The aim is to locate the biaxial strain in the (11-20) plane for which the mean nearest-neighbour distance of SiC (R3m) comes to 1.839 Å within 0.002 Å, using Tersoff in LAMMPS. Keep in mind that the available settings are limited to -2, -1, 0, +1 and +2 %.

At 0 %, the first result is 1.853 Å.

The value so far is too high, and since stretching a crystal usually moves its atoms apart, the next setting to try is -1 %, which gives 1.839 Å. That meets the target within the tolerance, so we can stop here.